At which strain along [010] under uniaxial stress does the transverse strain of AlGa3As2P2 (Amm2) reach 0.41 %, within 0.05 %? Calculations with PBE in VASP can answer this. Runs were possible at a fixed set of settings only. These were -2.4, -1.2, +1.2 and +2.4 %.

A first calculation at -2.4 % gives 0.53 %. The search tries -1.2 % next and gets 0.27 %. The reason for this choice is simple. The value was too high, and a crystal that is stretched in one direction usually shrinks across it. Between -2.4 % and -1.2 % there are no other settings to try. Their results fall on either side of 0.41 %, but neither is close enough. The nearer one is -2.4 %, which gives 0.53 %. A straight line between the two results crosses the target at about -1.8 %.